Finding a crystal with a wanted minimum optical phonon frequency among crystals that contain indium

Here we look for a crystal with a minimum optical phonon frequency of 114.55 cm⁻¹, within 3.00 cm⁻¹, among 11 crystals that contain indium. One candidate at a time is calculated with PBE using GPAW 26.7.0. To guide the choice, the table below gives the known mean atomic mass for every candidate.

| candidate | mean atomic mass (u) |
|---|---|
| AlInBAs3 (P3m1) | 63 |
| GaInS3 (R32) | 56 |
| In2CdTe2Se2 (C2) | 108 |
| GaInAsP (R3m) | 73 |
| Ga3InSb4 (Pmm2) | 101 |
| ScGaInN3 (P3m1) | 45 |
| AlIn2Sb3 (I-4m2) | 104 |
| Ga3InSb2As2 (P3m1) | 90 |
| GaIn3S6 (R3) | 61 |
| Ga2InBi3 (I-4m2) | 147 |
| Mg2MnIn (Heusler) | 55 |

Here a trend helps: among crystals that contain indium, a higher mean atomic mass mostly goes with a lower minimum optical phonon frequency, according to earlier results. This guides which candidate to try next. First on the list is Ga3InSb2As2, which gives a minimum optical phonon frequency of 31.10 cm⁻¹. This is too low, so a crystal with a lower mean atomic mass is taken next: ScGaInN3, with 45 u. It gives 113.85 cm⁻¹. Here we have found the crystal we wanted, after two runs.